Finding the biaxial strain in its plane at which NiTe (single layer) reaches a target film height

The question is at which biaxial strain in its plane the film height of NiTe (single layer) reaches 3.611 Å, within 0.009 Å. This can be answered with calculations using PET-OMat-S in UPET 0.3.1. Runs can be set up at 0, +1.2, +2.4 and +3.6 %, but not at any setting other than these.

I started at +1.2 %, which gives 3.555 Å. Since the result is too low and a single run cannot tell the direction, I checked +3.6 % as well. The result there is 3.443 Å. A straight line through the last two runs reaches the target at about 0.0 %. The nearest available setting is 0 %, which gives 3.614 Å. That falls within the tolerance around the target, which ends the search.